Runs with r2SCAN in VASP 6.6.1 are used to find the shear strain between [100] and [010] at which BaSrHf2O6 (Imm2) reaches a band gap of 4.376 eV. A deviation of up to 0.006 eV is accepted. Calculations are available only at 0, +1.12, +2.25 and +3.38 %.

At 0 %, the first run gives 4.441 eV.

A value that is too high came from the first run. That run used a setting at the end of the range. The remaining candidates all lie on one side. +1.12 % comes next. The result is 4.415 eV.

The change was in the right direction but too small. So the search moves on to +2.25 %. The value there is 4.372 eV.

This value is close enough to the target. The search is complete.